## On the biaxial strain in the (0001) plane required for a prescribed volume per atom of W2Te3Se (P3m1)

The target is a volume per atom of 22.1 Å³ for W2Te3Se (P3m1), within 0.1 Å³. The corresponding biaxial strain in the (0001) plane is located by a sequence of PBE+D3(BJ) calculations in GPAW. The available runs are restricted to -2.4, -1.6, -0.8 and 0 %, and no intermediate settings can be computed.

A first calculation at -1.6 % gives 22.4 Å³. The current value is too high. It is known that stretching a crystal usually gives it more volume. The search therefore moves to -2.4 %, which yields 22.1 Å³. This value meets the target of 22.1 Å³ within the tolerance, and no further run is needed.